## Selecting from crystals that contain tin by minimum direct gap

Using PBEsol+D3 in SIESTA, the minimum direct gap is calculated candidate by candidate until one of the 13 crystals that contain tin comes within 0.080 eV of 2.330 eV. These calculations start from structures that had already been relaxed with r2SCAN.

Below, each candidate is shown with its mean atomic mass, which is available in advance.

| candidate | structure | mean atomic mass (u) |
|---|---|---|
| MgSnO2 | Pmmn | 44 |
| K2SnBr6 | Fm-3m | 75 |
| RbSn2As3O12 | R-3 | 41 |
| SnSiO4 | P2 | 35 |
| SiGeSn2O8 | Pmmm | 39 |
| SrSnO3 | P6_3mc | 51 |
| RbSn2P3O12 | R-3 | 34 |
| ZnSnO2 | Pmmn | 54 |
| SiGe2SnO8 | C2/m | 35 |
| K2SnCl6 | Fm-3m | 46 |
| MgAg2SnS4 | Ama2 | 61 |
| RbSn2Sb3O12 | R-3 | 49 |
| ZnAg2SnS4 | Ama2 | 66 |

Within crystals that contain tin, earlier results point to a smaller minimum direct gap for those with a higher mean atomic mass, in most cases. This serves as a guide in the search.

Starting with RbSn2P3O12, the calculation gives 3.521 eV. Since the value is above the target, a candidate with a higher mean atomic mass is chosen: SrSnO3, at 51 u. Its result is 2.307 eV. The search ends here, since this crystal meets the target of 2.330 eV.